This section determines, by PBEsol calculations in the unnamed code, the pressure that brings the electron mean free path at 300 K of Pd (fcc) to 8.4 nm with a tolerance of 0.1 nm. Calculations can be run only at the following settings: 0, 2, 4, 6 and 8 GPa.

The first run, at 0 GPa, gives 7.6 nm. The first run was made at one end of the range of settings, and its value came out too low. Only settings on one side of it therefore remain, so 4 GPa was run next, giving 8.0 nm.

The last two points, joined by a straight line, meet the target at around 8.0 GPa. Taking the nearest available setting, 8 GPa, the result is 8.4 nm. With this the target of 8.4 nm is met to within tolerance, and no further runs are needed.